**Finding the right share of Si replaced by Ge for a chosen lattice parameter b in TiTaSi4 (Amm2)**

The goal is a lattice parameter b of 3.5352 Å for TiTaSi4 (Amm2), give or take 0.0020 Å. The question is what share of Si replaced by Ge gets there. We use PBEsol calculations in the unnamed plane-wave code to find out. Runs were possible at a fixed set of settings only. These were 0, 5, 12.5 and 25 %.

The search begins at 0 %, with a result of 3.5267 Å. The first run sat at one end of the range of settings, and its value was too low. That leaves only settings on one side. The next run uses 5 %. It gives 3.5358 Å.

The value is within the tolerance. No further runs are needed. An interpolation between the runs puts the exact value of 3.5352 Å at about 4.67 %.